**Finding the strain along [0001] under uniaxial stress that gives W3MoB8 (P3m1) the wanted density**

I looked for the strain along [0001] under uniaxial stress at which W3MoB8 (P3m1) has a density of 10.982 g/cm³, allowing 0.008 g/cm³ either way, using MACE-MPA-0 in MACE 0.3.16. As it stands, we can compute results at -1.6, -0.8, 0, +0.8 and +1.6 % and at no other settings.

A first run at +1.6 % gave a value of 10.826 g/cm³. It is known that stretching a crystal usually lowers its density. As the value was too low, the next run used +0.8 %, and the result was 10.866 g/cm³. On a straight line through the two latest runs, the target falls at about -1.52 %. The run at -1.6 %, the closest available, gave 10.986 g/cm³. With this result the target is met within the tolerance, after three runs.